We sought the thickness of a film with (11-20) faces at which the mean nearest-neighbour distance of AlInSbN (P3m1) reached 2.114 Å to within 0.002 Å, using PBEsol calculations in the unnamed code. The search was limited to the settings for which runs were possible, namely 3.9, 5.8, 7.7 and 9.7 Å.

Starting at 5.8 Å, we obtained 2.100 Å.

Too low, with no direction known from one run: the next run was at 3.9 Å and gave 2.065 Å.

Since the step had gone in the wrong direction, we tried 7.7 Å on the other side and obtained 2.104 Å.

The direction was right but the step too small, so we tried 9.7 Å. This gave 2.113 Å.

This met the target of 2.114 Å within the tolerance after four runs in total.